Among 8 crystals of space group P3_221, a crystal with a band gap of 1.29 eV, within 0.20 eV, is sought. Calculations with PBE in SIESTA are carried out for one candidate after another. For all candidates, the mean atomic mass is known beforehand. The values are listed below.

| candidate | mean atomic mass (u) |
|---|---|
| Te | 128 |
| AlAsO4 | 28 |
| SiO2 | 20 |
| AlSbO4 | 35 |
| AlNO4 | 17 |
| AlPO4 | 20 |
| AlBiO4 | 50 |
| InNO4 | 32 |

A trend known from earlier results for crystals of space group P3_221 was used: a higher mean atomic mass mostly goes with a smaller band gap.

1. The search begins with AlNO4, which gives 5.19 eV.
2. With the result too high, AlBiO4 is taken next, as its mean atomic mass of 50 u is higher. It gives 1.25 eV.

The target 1.29 eV is thereby met, so this crystal was taken as the one looked for.